Among 10 crystals that contain barium, one with a density of states near the Fermi level of 0.45 states/eV per atom, within 0.02 states/eV per atom, is sought. The density of states near the Fermi level is obtained with PBEsol in VASP 6.6.1, one candidate per run.

For each candidate, the mean nearest-neighbour distance from earlier calculations is given below.

| candidate | structure | mean nearest-neighbour distance (Å) |
|---|---|---|
| BaSrTa2O6 | Fm-3m | 2.19 |
| Ba2CuWO6 | I4/m | 2.10 |
| BaZrPb6 | P4/mmm | 3.34 |
| BaTiS3 | P6_3/mmc | 2.59 |
| BaNa2BrN | P4/mmm | 2.65 |
| BaHfZn2 | P4/mmm | 2.96 |
| BaNi4Si2Pb | P-6m2 | 2.49 |
| BaLu2Ti | P-6m2 | 3.14 |
| BaMn2Si2 | I4/mmm | 2.57 |
| BaAl2Si2 | I4/mmm | 2.72 |

Earlier results for crystals that contain barium show that those with a larger mean nearest-neighbour distance mostly have a higher density of states near the Fermi level. This guides the choice of the next candidate.

The first candidate is BaLu2Ti, with a density of states near the Fermi level of 1.18 states/eV per atom. Above target. Next is BaSrTa2O6, chosen for its smaller mean nearest-neighbour distance (2.19 Å), with the result 0.22 states/eV per atom. Joining the two most recent results by a straight line indicates a mean nearest-neighbour distance of about 2.42 Å. Among those left, BaNi4Si2Pb (2.49 Å) lies nearest and gives 0.70 states/eV per atom. The search ends without a match. Judging from the results so far and the rule guiding the search, the wanted crystal should have a mean nearest-neighbour distance between 2.19 Å and 2.49 Å, but none of the remaining candidates falls in that range. The closest result was that of BaSrTa2O6, at 0.22 states/eV per atom.